**Finding the biaxial strain in the (111) plane that gives ZnS (zinc blende) the wanted minimum direct gap**

For ZnS (zinc blende), we search for the biaxial strain in the (111) plane that gives a minimum direct gap of 1.968 eV, within 0.020 eV. Each run uses WC in SIESTA 5.4.2. The workflow accepts only -2, -1, 0, +1 and +2 % as settings, so the answer has to come from this list.

Our first run uses 0 % and returns 2.232 eV. The value is too high. With only one run we cannot tell the direction, so a second run at -1 % follows and gives 2.264 eV.

Since that step goes the wrong way, we try +2 %, on the other side, which gives 1.970 eV. This meets the target of 1.968 eV within the tolerance, which ends the search after three runs.